At what biaxial strain in the (001) plane does Al4SbAs3 (P-43m) have a mean nearest-neighbour distance of 2.466 Å, within 0.001 Å? This is determined by calculation, using PET-OMAD-S+D3(BJ) in UPET. Only the settings -0.75, 0, +0.75 and +1.5 % are available for calculation.

At +0.75 % the result is 2.478 Å. It is known that stretching a crystal usually moves its atoms apart. As the present value is too high, the next run uses -0.75 %, which returns 2.466 Å. The value falls within tolerance, which concludes the search after two runs.